## Which of the films that contain strontium reaches the wanted ionisation energy

Which of 13 films that contain strontium has an ionisation energy of 6.06 eV, within 0.10 eV? The candidates were calculated one at a time with r2SCAN+D3(BJ)-ATM in the unnamed code to answer this. Previous calculations supply the band gap for all candidates, listed in the table that follows.

```
candidate,crystal structure,film,band gap (eV)
SrF2(311),fluorite,10.6 Å,6.16
Sr2ZnCu2S2O2(100),I4/mmm,4.0 Å,0.39
Sr2ZrTiO6(100),I4/m,8.3 Å,3.38
SrCaZn4P4(010),C2/m,8.0 Å,1.60
SrTiO3(100),I4/mcm,11.1 Å,2.93
Sr3Ca3Ti6S4O14(100),–,"8 Å, S at the surface",1.63
Sr3Ca3Ti6Se4O14(100),–,"8 Å, Se at the surface",1.18
SrCl2(100),Pnnm,13.2 Å,5.75
SrCaTi2O6(100),–,"8 Å, O at the surface",2.86
KSrCO3F(11-20),P-6m2,7.8 Å,4.23
SrHfO3(100),Pnma,11.6 Å,4.24
SrCu2S2(101),I4/mmm,10.7 Å,1.03
SrCa4O5(010),C2/m,6.8 Å,2.60
```

The choice of candidates was guided by a trend seen earlier for films that contain strontium: where the band gap is larger, the ionisation energy is mostly higher as well.

The first candidate is KSrCO3F(11-20), whose ionisation energy comes out as 5.68 eV.

The value is too low, which points to a crystal with a larger band gap, and SrHfO3(100), whose band gap is 4.24 eV, yields 6.08 eV.

That matches 6.06 eV within the tolerance, so this crystal is the one being looked for.